Search among crystals of two elements for a target volume per atom

Which of 10 crystals of two elements has a volume per atom of 30.36 Å³ within 0.70 Å³? Candidates are calculated one after the other with LAK in VASP.

The mean atomic mass of each candidate is already known and is listed below.

```
candidate           mean atomic mass (u)
GaSb (zinc blende)                  95.7
HoBi (CsCl type)                   187.0
HfOs (CsCl type)                   184.4
TiSe (zinc blende)                  63.4
GaP (wurtzite)                      50.3
PbTe (rock salt)                   167.4
PbSe (rock salt)                   143.1
FeSi2 (P4/mmm)                      37.3
LiSi (Fd-3m)                        17.5
BAs (zinc blende)                   42.9
```

The selection uses a trend from earlier results for crystals of two elements: where the mean atomic mass is higher, the volume per atom is mostly larger.

1. First run: PbTe, with a volume per atom of 37.78 Å³.
2. Above target. Next is PbSe, with a lower mean atomic mass (143.1 u). Result: 31.61 Å³.
3. Too high. Moving to a lower mean atomic mass, the next run is GaSb (mean atomic mass 95.7 u), with a result of 30.63 Å³.

This is the required crystal. The search is complete after three runs.